### CuBiP2Se6 (P-31c): choosing the strain along [11-20] under uniaxial stress to reach a target transverse strain

We want to find the strain along [11-20] under uniaxial stress at which CuBiP2Se6 (P-31c) has a transverse strain of −0.269 %, give or take 0.050 %. The runs use PBE+D3(BJ) in VASP 6.6.1. Keep in mind that calculations can be run only at -1.5, -0.75, +0.75 and +1.5 %, so the answer has to be one of these settings.

At −0.75 %, the first calculation gives 0.278 %.

The result so far is too high, and a crystal that is stretched in one direction usually shrinks across it. On that basis the search continues with +0.75 %, which returns −0.259 %.

That is close enough to the target of −0.269 %, and the search stops after two runs.